This search looks among 12 crystals that contain nitrogen for one whose mean nearest-neighbour distance equals 2.098 Å, within 0.020 Å. Candidates are calculated one after the other with PBE in Quantum ESPRESSO 7.5.

The mean atomic mass of each candidate is already known and is listed below.

```
candidate    structure  mean atomic mass (u)
VW4N5            P-6m2                 85.63
TaNb2CN2            Pm                 67.80
TiAlN2             R3m                 25.72
Al3BN4            P3m1                 18.47
YSc4N5            C2/m                 33.88
ZrTaN2            P3m1                 75.05
LiNO3             R-3c                 13.79
Fe8CN            Fm-3m                 47.28
ZrTa2Nb2WN6        P-6                 75.57
YAlGaN3           P2_1                 37.94
MoBiN3            P4mm                 69.39
TaMoN2           P-6m2                 76.23
```

Earlier results for crystals that contain nitrogen show that those with a higher mean atomic mass mostly have a larger mean nearest-neighbour distance. The next candidate is chosen with this in mind.

1. The first calculation is for VW4N5. Its mean nearest-neighbour distance comes out as 2.163 Å.
2. Because the value is too high, the search turns to TaMoN2, which has a lower mean atomic mass (76.23 u). The calculation gives 2.197 Å.
3. With TaMoN2, the result moved away from the target instead of toward it. The mean atomic mass is a useful guide but not a complete one, and the search continues. To bring the value down, the next candidate should have a lower mean atomic mass. The choice is TaNb2CN2, at 67.80 u, which gives 2.102 Å.

The search is complete after three runs, because this crystal matches the target within the tolerance.